The pressure is sought at which the volume per atom of LiAl2Ni (Heusler) reaches 12.181 Å³, within 0.040 Å³. This is answered by calculations with MACE-MPA-0 in MACE. The runs are limited to 0, 2, 4 and 8 GPa.

At 0 GPa, a first value of 12.605 Å³ is obtained. 2 GPa is chosen next. The reason is that the current value is too high and pressure lowers the volume per atom. The run at 2 GPa gives 12.380 Å³.

A straight line through the last two results points to about 3.8 GPa. The closest available setting, 4 GPa, gives 12.176 Å³. This lies within the tolerance of the target. The search is finished after three runs.